This search looks for the share of As replaced by P that gives Ga5InSb3As3 (Cm) a density of 5.128 g/cm³. The tolerance is 0.020 g/cm³. Each run uses PBE in VASP 6.6.1. The search is limited to 0, 33.3, 66.7 and 100 %. Runs cannot be made at any other setting.

At 0 %, the first calculation gives 5.246 g/cm³. The first run used the setting at one end of the range. Its value was too high. Only settings on one side remain. The next run uses 66.7 %. It gives 5.010 g/cm³. A linear estimate from the last two runs points to about 33 %. The closest setting that can be used is 33.3 %. The result there is 5.133 g/cm³. That is close enough to 5.128 g/cm³. No further runs are needed.